Finding a crystal with the wanted Young's modulus among crystals that contain indium

Which of these 14 crystals that contain indium has a Young's modulus of 310.6 GPa, within 10.0 GPa? I calculated the Young's modulus with PET-MAD-S 1.6 in UPET, one candidate at a time.

I collected the formation energy of the candidates from earlier calculations in this table:

```json
[
  {"candidate": "AlGaInSb2P", "structure": "C222_1", "formation energy (eV/atom)": -0.2938},
  {"candidate": "Al4InSb2P3", "structure": "Cm", "formation energy (eV/atom)": -0.4290},
  {"candidate": "In6Se7", "structure": "P2_1/m", "formation energy (eV/atom)": -0.6459},
  {"candidate": "In3Sb2As", "structure": "Imm2", "formation energy (eV/atom)": -0.2708},
  {"candidate": "Al2Ga3InN6", "structure": "P3m1", "formation energy (eV/atom)": -0.8520},
  {"candidate": "LiIn2Pt", "structure": "Heusler", "formation energy (eV/atom)": -0.5938},
  {"candidate": "AlInSbN", "structure": "Cm", "formation energy (eV/atom)": -0.2611},
  {"candidate": "ScAlIn2N4", "structure": "Cm", "formation energy (eV/atom)": -0.8760},
  {"candidate": "Sc2InN3", "structure": "I4/mmm", "formation energy (eV/atom)": -1.4441},
  {"candidate": "AlGa2In3Sb4P2", "structure": "C2", "formation energy (eV/atom)": -0.2667},
  {"candidate": "Al4In4Sb3AsP4", "structure": "R3m", "formation energy (eV/atom)": -0.3738},
  {"candidate": "In4As3P", "structure": "Pc", "formation energy (eV/atom)": -0.3763},
  {"candidate": "ScInN2", "structure": "P-3m1", "formation energy (eV/atom)": -1.0814},
  {"candidate": "GaIn2As2P", "structure": "I-4m2", "formation energy (eV/atom)": -0.3859}
]
```

I chose the next candidate using a trend from earlier results for crystals that contain indium: where the formation energy is higher, the Young's modulus is mostly lower. The search starts at Al4InSb2P3, whose Young's modulus is 87.3 GPa. To bring the value up I chose ScInN2, with a lower formation energy (−1.0814 eV/atom). It gives 312.7 GPa. This is the crystal I was looking for, so the search ends here.